### Matching a desired Debye temperature across crystals of space group P4/mmm

Calculations with VASP 6.6.1 at the PBE level are applied to 10 crystals of space group P4/mmm, one at a time, to find a crystal whose Debye temperature is 567 K within 9 K. The mean nearest-neighbour distance of each candidate is known from earlier calculations and is listed in the following table.

| candidate | mean nearest-neighbour distance (Å) |
|---|---|
| MgSnS2 | 2.791 |
| ZrVC2 | 2.209 |
| MnIr | 2.632 |
| AlCo2Mo | 2.499 |
| Mg2TeS | 2.808 |
| CoRu2Mo | 2.661 |
| TiPbSO2 | 2.251 |
| Sr2TiSnO6 | 2.155 |
| Li2MgHg | 2.981 |
| NaLiCl2 | 2.729 |

For crystals of space group P4/mmm, earlier results show that the mean nearest-neighbour distance and the Debye temperature mostly move in opposite directions, with a larger mean nearest-neighbour distance usually coinciding with a lower Debye temperature, and the search made use of this. MnIr is taken as the first candidate and yields 480 K. As the result falls short of the target, the search turns to a crystal with a smaller mean nearest-neighbour distance, namely AlCo2Mo (2.499 Å), and obtains 572 K. This crystal is therefore the one that was sought, and the search ended there.